# Locating a target formation energy among crystals that contain silver

The search concerns 12 crystals that contain silver, of which one with a formation energy of −0.682 eV/atom (within 0.060 eV/atom) is wanted. Each formation energy is calculated separately with vdW-DF-cx in SIESTA 5.4.2.

Known values of the mean atomic mass are given for all candidates in the following table.

| candidate | mean atomic mass (u) |
|---|---|
| AlAgSeS (I2_12_12_1) | 61.47 |
| AlAgO2 (P4/mmm) | 41.71 |
| ZnAg (R-3m) | 86.62 |
| GaAgSeS (I2_12_12_1) | 72.16 |
| CoAgPdSn (Pm) | 97.98 |
| InCuAgIr (Pmmm) | 119.61 |
| Ag5Au4Sb3 (P3m1) | 141.04 |
| Rb2KCr2AgO8 (P-3m1) | 39.28 |
| InAgSeS (I2_12_12_1) | 83.43 |
| Co2Ag (CdI2 type) | 75.25 |
| Cu3AgBr4 (P-43m) | 77.27 |
| CoAgSb4 (P2_1/c) | 108.97 |

For crystals that contain silver, a higher mean atomic mass has mostly been found together with a higher formation energy. The next candidate is chosen on this basis. As the first candidate, ZnAg is calculated, and its formation energy comes out as −0.026 eV/atom. This is too high, so a crystal with a lower mean atomic mass is taken next: AlAgSeS, with 61.47 u. It gives −0.710 eV/atom. The target value of −0.682 eV/atom is reached with this crystal, after two runs in total.